### Ni (fcc): volume per atom against strain along [111] under uniaxial stress

We look for the strain along [111] under uniaxial stress at which Ni (fcc) has a volume per atom of 10.45 Å³. A deviation of up to 0.01 Å³ is accepted. Each run is a TPSS calculation with VASP 6.6.1. Only the settings -1.5, -0.75, 0, +0.75 and +1.5 % are available for runs.

The first run, at 0 %, gives 10.49 Å³. The search stands at a value that is too high. It is known that stretching a crystal usually gives it more volume. Following that, the next setting is -0.75 %. It gives 10.45 Å³. This matches 10.45 Å³ within the tolerance. No further runs are needed.